**Screening crystals of space group Pca2_1 for a target minimum direct gap**

The task is to identify, among 15 crystals of space group Pca2_1, a crystal whose minimum direct gap equals 4.60 eV within 0.20 eV. Calculations are performed with PBEsol in VASP 6.6.1 for one candidate at a time.

The starting point is the volume per atom of the candidates, taken from earlier calculations and given in the following table.

\begin{tabular}{lr}
\hline
candidate & volume per atom (Å³) \\
\hline
HfSe2 & 22.1 \\
IrSbSe & 19.7 \\
ScAlN2 & 11.7 \\
ZrSe2 & 22.5 \\
CdHgS2 & 25.2 \\
ZnSnO3 & 11.1 \\
LiSiNO & 9.8 \\
LiSnNO & 12.9 \\
NaGeNO & 13.0 \\
IrSbTe & 21.9 \\
MgSnO3 & 11.0 \\
HfO2 & 10.9 \\
IrSbS & 18.3 \\
GaAlN2 & 10.9 \\
ZrS2 & 19.4 \\
\hline
\end{tabular}

Among crystals of space group Pca2_1, a larger volume per atom has in earlier results mostly gone together with a smaller minimum direct gap. The search uses this to decide which candidate to try.

As the first candidate we take NaGeNO. Its minimum direct gap comes out at 3.04 eV. This is too low, so the next candidate should have a smaller volume per atom. We choose LiSiNO, whose volume per atom is 9.8 Å³, and obtain 5.51 eV. From the last two results on a straight line, the target lies at about 11.0 Å³ in volume per atom. The run on MgSnO3 (11.0 Å³) gives 1.75 eV. Because the last result is too low, we move to HfO2, whose volume per atom of 10.9 Å³ is smaller. The calculation yields 4.56 eV. That agrees with the target of 4.60 eV closely enough, so this is the crystal in question, and the search stops.